Among 14 crystals of space group P4/mmm that contain fluorine, we looked for one with a volume per atom of 22.028 Å³, allowing 0.700 Å³, and evaluated the candidates one by one with SevenNet-0 in SevenNet. The table gives the known mean atomic mass of every candidate.

| candidate | mean atomic mass (u) |
|---|---|
| SrCaF4 | 33.95 |
| CaZnF4 | 30.24 |
| Pb2SbF | 138.79 |
| K2SnPbF6 | 51.81 |
| GaHF2 | 27.18 |
| RbNaMgF4 | 29.82 |
| Rb2ClF | 56.35 |
| LiAgF2 | 38.20 |
| Tl2BrF | 126.92 |
| ScH2F | 16.49 |
| Li2ClF | 17.08 |
| TaO2F | 57.99 |
| K2ZnCdF6 | 37.00 |
| RbNaMg2F6 | 27.11 |

Earlier results for crystals of space group P4/mmm that contain fluorine show that those with a higher mean atomic mass mostly have a larger volume per atom, which guides the choice among these candidates. For GaHF2, the first candidate, the volume per atom is 12.732 Å³. The value is below the target, and the next candidate therefore has a higher mean atomic mass. For Rb2ClF, with 56.35 u, the result is 31.313 Å³. Joining the last two results by a straight line suggests a mean atomic mass of roughly 41.77 u. The closest remaining candidate is LiAgF2, at 38.20 u, which yields 13.738 Å³. The last two results, taken on a straight line, call for a mean atomic mass near 46.76 u, and the best match remaining, K2SnPbF6 with 51.81 u, gives 21.872 Å³. The target, 22.028 Å³, is thus matched within the tolerance, and the search ends with this crystal after four runs.